The question is which of 13 crystals of three elements has a formation energy within 0.08 eV/atom of −0.68 eV/atom. Calculations with LDA in CP2K are made for one candidate after another.

Each candidate's mean atomic mass is already available. The values are given below.

```
candidate  structure  mean atomic mass (u)
Mo2Te3Se       P-6m2                108.95
Sc2Bi2Te3       R-3m                127.24
As2Te2S         R-3m                 87.42
Si3Ge3N8          Pm                 29.59
Ti3AlN4         R-3m                 28.33
AlBAs2          P3m1                 46.91
Ca3Mg3N4          C2                 24.92
AlBiO3        I4/mcm                 56.79
GaInN2         P-4m2                 53.14
GaIn2N3         Imm2                 56.90
GaIn4N5         Imm2                 59.90
Si2Ge3Sn          Cm                 65.46
MgGeN2          P3m1                 31.24
```

Earlier results for crystals of three elements show that those with a higher mean atomic mass mostly have a higher formation energy. This guides the choice of candidates.

1. The search starts with GaInN2, which gives −0.45 eV/atom.
2. Since the result lies above the target, a crystal with a lower mean atomic mass is taken next: AlBAs2, at 46.91 u, which gives −0.01 eV/atom.
3. The result for AlBAs2 runs against the expected trend. Thus the mean atomic mass is not the only factor. Since the result is too high, Ca3Mg3N4 is chosen next for its lower mean atomic mass of 24.92 u. It yields −0.90 eV/atom.
4. A straight line through the last two points indicates a mean atomic mass of about 30.36 u, and Si3Ge3N8, whose mean atomic mass of 29.59 u is the nearest among the rest, returns −0.97 eV/atom.
5. The rule of thumb fails for Si3Ge3N8, whose result moved away from the target. The mean atomic mass does not determine everything. A result that is too low calls for a higher mean atomic mass. The candidate MgGeN2 has 31.24 u. It yields −0.66 eV/atom.

With this result, the target of −0.68 eV/atom is met within the tolerance. The crystal sought has thus been found.